Tuning the volume per atom of AlGaInAs3 (P3m1) by strain along [11-20] under uniaxial stress

Using SevenNet 0.13.0 with SevenNet-0, we searched for the strain along [11-20] under uniaxial stress that brought the volume per atom of AlGaInAs3 (P3m1) to 25.572 Å³, within a tolerance of 0.010 Å³. Only the settings -0.75, 0, +0.75 and +1.5 % were available for the calculations.

At −0.75 %, the initial run resulted in 25.493 Å³.
It is known that stretching a crystal usually gives it more volume. As the current value was too low, +0.75 % was tried next and yielded 25.649 Å³.
A linear estimate from the last two runs placed the target near +0.01 %. The run at 0 %, the closest available setting, yielded 25.572 Å³.
This value fell within the tolerance, so the search was concluded after three runs.